**Finding a crystal with a chosen maximum zone-centre phonon frequency without LO shift among crystals of space group P4/mmm that contain oxygen**

Search over 9 crystals of space group P4/mmm that contain oxygen for a maximum zone-centre phonon frequency without LO shift of 430 cm⁻¹, within 20 cm⁻¹. One SevenNet-l3i5 calculation per candidate, run in SevenNet. From earlier calculations, the bulk modulus of each candidate is known:

| candidate | bulk modulus (GPa) |
|---|---|
| YCd4SbO4 | 69.8 |
| SrHfAl2O6 | 188.2 |
| La2AlFeO6 | 102.1 |
| NaAuO | 52.9 |
| Sr2Ni2O5 | 93.3 |
| KLaNb2O6 | 167.0 |
| CrW3O12 | 158.9 |
| Sr3ZnFe2O6 | 94.5 |
| YCd4AsO4 | 81.2 |

Earlier results for crystals of space group P4/mmm that contain oxygen show that those with a higher bulk modulus mostly have a higher maximum zone-centre phonon frequency without LO shift. This guides the choice of the next candidate.

Run 1, SrHfAl2O6: 932 cm⁻¹. Too high. YCd4AsO4, whose bulk modulus is 81.2 GPa, is lower in bulk modulus and gives 422 cm⁻¹. This crystal meets the target within the tolerance. The search stops here.